### Matching a desired density within crystals that contain oxygen

The aim is to find, among 11 crystals that contain oxygen, a crystal whose density is 5.073 g/cm³ within 0.200 g/cm³. Each candidate is calculated in turn with PW91 in VASP.

The mean atomic mass is available for all candidates and appears in the following table.

```
candidate                  mean atomic mass (u)
HfO2 (rutile)                             70.16
LiBO2 (I-42d)                             12.44
ScAlO3 (R-3c)                             23.99
YVO4 (I4_1/amd)                           33.97
SrTiO3 (cubic perovskite)                 36.70
KHf2BiO6 (Amm2)                           70.11
TaPb2BiO6 (Fm-3m)                         90.03
SrCaCu2O4 (I4/mmm)                        39.85
TiSnPb2O6 (Amm2)                          67.70
Ba3SrTaNbO9 (P3m1)                        61.16
Ba2HfTiO6 (P4/mmm)                        59.70
```

We rely on a trend found in earlier results for crystals that contain oxygen. A higher mean atomic mass there mostly comes with a higher density. This trend informs which candidate to try.

1. The first calculation, for Ba3SrTaNbO9, gives 6.330 g/cm³.
2. The result is above the target. A lower mean atomic mass is chosen next: SrCaCu2O4, with 39.85 u, which gives 5.138 g/cm³.

The crystal therefore meets the target. No further candidates were examined.